The question addressed here is which of 10 crystals of four elements has a band gap of 3.0 eV, within 0.2 eV. The band gap is calculated for one candidate at a time with PBE in GPAW. The crystal structures used in these calculations had previously been relaxed with PBEsol.

The following table lists the candidates together with their mean atomic mass, which is already known.

\begin{tabular}{lr}
\hline
candidate & mean atomic mass (u) \\
\hline
Sc2Ni2SnTe (R3m) & 75.6 \\
RbKAl2F8 (Cmmm) & 27.5 \\
Al3CoPtIr (P4mm) & 87.9 \\
LaLuAl2O6 (Imm2) & 46.4 \\
Li2NbSbO6 (R-3) & 32.5 \\
Hf2TiNb2N5 (Immm) & 66.1 \\
Sc2TlAs2P (P-6m2) & 79.2 \\
Al2GaAs2P (Imm2) & 50.8 \\
BaSrRhO4 (I4mm) & 56.0 \\
Sr2Ag2SiGe (Pmm2) & 81.9 \\
\hline
\end{tabular}

For crystals of four elements, the band gap has been found in most cases to decrease as the mean atomic mass increases, which informs the selection of the next candidate.

The first calculation concerns Sc2TlAs2P and yields a band gap of 0.0 eV.

The value lies below the target. The next candidate is therefore BaSrRhO4, with a lower mean atomic mass of 56.0 u, and its calculation yields 0.0 eV.

Because this value is below the target, the next calculation concerns Li2NbSbO6, whose mean atomic mass is lower, at 32.5 u. It returns 2.9 eV.

This crystal thus satisfies the condition of the search, which ends here.